# Pressure and the volume per atom of AlH3 (R-3c)

This section asks one question. What pressure gives AlH3 (R-3c) a volume per atom of 5.897 Å³, within 0.090 Å³? Runs with revPBE+D3(BJ) in GPAW settle it. The available settings are 0, 5, 10, 15 and 20 GPa. No others can be used.

The search begins at 0 GPa, with a result of 7.622 Å³. The value so far is too high. It is known that pressure lowers the volume per atom. The next run therefore used 5 GPa and gave 6.939 Å³. The last step went the right way but not far enough. So the next run is at 15 GPa, further on. It gives 6.159 Å³. A linear estimate from the last two runs points to about 18.4 GPa. We run the closest setting, 20 GPa, and get 5.892 Å³. This meets the target of 5.897 Å³ within the tolerance. The search ends after four runs.

All runs described above are listed here in order.

| pressure (GPa) | volume per atom (Å³) |
|---|---|
| 0 | 7.622 |
| 5 | 6.939 |
| 15 | 6.159 |
| 20 | 5.892 |